## Setting the share of Y replaced by Hf to reach a chosen Debye temperature in YB2 (P6/mmm)

For YB2 (P6/mmm), we search for the share of Y replaced by Hf that brings the Debye temperature to 721.98 K. A result within 5.00 K counts as a match. The method is PET-OMAD-S, and the program is UPET 0.3.1. Only the following settings are possible for the runs: 0, 33.3, 66.7 and 100 %.

At 66.7 %, the first run gives 689.48 K.

That is too low. To find out which way to go, we make a second run at 0 %. The result is 745.62 K.

A linear estimate from the last two runs gives about 28 %. The closest setting we have is 33.3 %. The run there gives 722.11 K.

This is within the tolerance, and the search is finished.